We search 9 films with (110) faces for an electron affinity of 3.3 eV. The tolerance is 0.1 eV. Candidates are calculated one after the other with PBEsol in GPAW.

For each candidate, the band gap is known from earlier calculations. The values are as follows.

```
candidate     crystal structure                     film  band gap (eV)
Y2Si2O7(110)               C2/m                   10.7 Å          4.284
K2AgF3(110)                   –  11 Å, Ag at the surface          1.944
BaTe(110)                     –  10 Å, Ba at the surface          1.470
MgZnO2(110)              P4/mmm                   10.6 Å          1.284
Cs2RbI3(110)             I4/mmm                    3.8 Å          3.917
Si(110)                 diamond         15.4 Å, H-capped          0.749
ZnSe2(110)                 Pa-3                    8.8 Å          0.875
InAs(110)                     –  13 Å, As at the surface          0.553
GaAs(110)           zinc blende                   12.1 Å          0.830
```

Earlier results for films with (110) faces show that a larger band gap mostly goes with a smaller electron affinity. This guides the choice.

The search begins with BaTe(110), which gives 2.6 eV.

Below the target, the search moves to a smaller band gap and takes InAs(110) (0.553 eV). This gives 4.3 eV.

By a straight line through the last two points, the target lies near a band gap of 1.092 eV. We take MgZnO2(110), with 1.284 eV, and obtain 3.3 eV.

This crystal matches the target of 3.3 eV. No further candidates are needed.